Candidates for a target mean nearest-neighbour distance among crystals of space group Pm

Among 9 crystals of space group Pm, one with a mean nearest-neighbour distance of 1.89 Å, within 0.03 Å, is sought. Calculations use LDA in SIESTA, one candidate per run.

The table below gives the mean atomic mass of every candidate, which is known beforehand.

| candidate | mean atomic mass (u) |
|---|---|
| In4SeS3 | 79.30 |
| Co2NiPtSi4 | 60.50 |
| Co2Pd2Si3Ge | 60.95 |
| InAu | 155.89 |
| ZrHfTeSe3 | 105.70 |
| ScBiSb2Te6 | 126.31 |
| VMnBi2Br2 | 113.94 |
| ZnAl2SnN4 | 36.76 |
| Al3Ga2InN6 | 34.94 |

Within crystals of space group Pm, earlier results link a higher mean atomic mass to a larger mean nearest-neighbour distance in most cases. The selection relies on this.

Candidate 1: ZrHfTeSe3. Result: 2.68 Å. Since the value exceeds the target, Al3Ga2InN6 is chosen next for its lower mean atomic mass of 34.94 u. Result: 1.90 Å. This crystal meets the target of 1.89 Å within tolerance. The search ends after two runs.